Runs with PBEsol in SIESTA 5.4.2 are used to find the biaxial strain in the (001) plane at which Ti2TaMoSi4 (Pmm2) reaches a strain normal to the plane of 0.854 %. A deviation of up to 0.200 % is accepted. The runs are limited to -1.5, -0.75, +0.75 and +1.5 %.

A run at +0.75 % comes first. It gives -0.951 %.
The current value is too low. The next setting follows from physics, because a crystal that is stretched in a plane usually gets thinner across it. We choose -0.75 %. It yields 0.923 %.
The result lies within the tolerance. No further runs are needed.
Exactly 0.854 % would fall at about -0.695 %, interpolated between the runs.